To find the thickness of a film with (11-20) faces at which the mean nearest-neighbour distance of TiS (WC type) is 2.429 Å, within 0.002 Å, I ran a series of calculations with PBE in VASP. Runs are possible only at 6.5, 8.2, 9.8 and 11.4 Å, so that is the set of settings to choose from.

The first setting was 9.8 Å, with a result of 2.440 Å.

It was too high, and without a second point I had no idea which way to go, so I ran 6.5 Å as well, giving 2.411 Å.

The results at 6.5 Å and 9.8 Å lie on either side of the target, so I ran 8.2 Å, which sits between them. It came out at 2.429 Å.

Since this lies within the tolerance, the search was complete after three runs.